# Targeting a specified mean nearest-neighbour distance in CoPtIrRuSi8 (Pmm2) through control of biaxial strain in the (001) plane

The question addressed is which biaxial strain in the (001) plane brings the mean nearest-neighbour distance of CoPtIrRuSi8 (Pmm2) to 2.392 Å, within 0.001 Å. Answers are obtained from PET-OMat-S calculations carried out in UPET. Calculations are available only at the following settings: -2.4, -1.2, 0, +1.2 and +2.4 %.

The search begins at -2.4 %, where the result is 2.373 Å. So far the value is too low. It is known that stretching a crystal usually moves its atoms apart. The search therefore moves to 0 %, and the result is 2.383 Å.

A linear estimate from the last two runs places the target near +2.2 %. The closest setting available is +2.4 %, which yields 2.392 Å. This agrees with the target of 2.392 Å within the tolerance, and the search ends after three runs.